Search among films that contain nickel for a given net spin moment per atom

Which of 9 films that contain nickel has a net spin moment per atom of 0.632 μB, within 0.050 μB? The net spin moment per atom is calculated with vdW-DF-cx in SIESTA 5.4.2, one candidate at a time. The calculations used structures previously relaxed with PBE. For reference, the density of states near the Fermi level of each candidate, known from previous calculations, is tabulated here.

| candidate | crystal structure | film | DOS within 0.2 eV of the Fermi level (states/eV per atom) |
|---|---|---|---|
| Ni3Pt2(001) | C2/m | 12.6 Å | 1.6 |
| Ni2Pd(11-20) | P-3m1 | 5.3 Å | 2.0 |
| CoNiPt(001) | P2/m | 19.2 Å | 1.3 |
| NiO(001) | rock salt | 6.3 Å | 1.0 |
| Fe3Ni2(001) | Immm | 20.0 Å | 0.9 |
| FeNi(11-20) | WC type | 8.8 Å | 1.0 |
| FeNi3(111) | Cu3Au type | 8.2 Å | 0.9 |
| NiPd(100) | Pmmn | 5.4 Å | 2.0 |
| NiPt(11-20) | WC type | 8.2 Å | 1.7 |

For films that contain nickel, a higher density of states near the Fermi level has mostly been found together with a smaller net spin moment per atom in earlier results. The next candidate was selected on this basis.

For Fe3Ni2(001), taken first, the net spin moment per atom is found to be 1.833 μB. Too high. Next is Ni2Pd(11-20), whose density of states near the Fermi level is higher (2.0 states/eV per atom). Result: 0.604 μB. This crystal is the one sought, and the search ends here.